Using PBEsol in SIESTA, we calculate the minimum direct gap of 9 crystals of space group Pnma that contain oxygen one after the other until one reaches 1.8 eV within 0.1 eV. Before these calculations, we relax the crystal structures with r2SCAN.

Before any calculation, we have the mean atomic mass of every candidate, as follows.

```
candidate,mean atomic mass (u)
GaInO3,46.5
ScTa3O9,56.3
Na3PO4,20.5
LiTaO3,47.2
AlGaO3,28.9
Li3VO4,17.0
Li3PO4,14.5
Ag3PO4,52.3
YTa3O9,59.7
```

The choice of the next candidate follows a trend seen in earlier results for crystals of space group Pnma that contain oxygen: a higher mean atomic mass mostly comes with a smaller minimum direct gap.

The first candidate is Li3VO4, and its minimum direct gap comes out as 3.9 eV.

We are above the target and move to GaInO3, whose mean atomic mass of 46.5 u is higher. This gives 1.7 eV.

Here the result agrees with the target of 1.8 eV, which identifies this crystal as the one sought.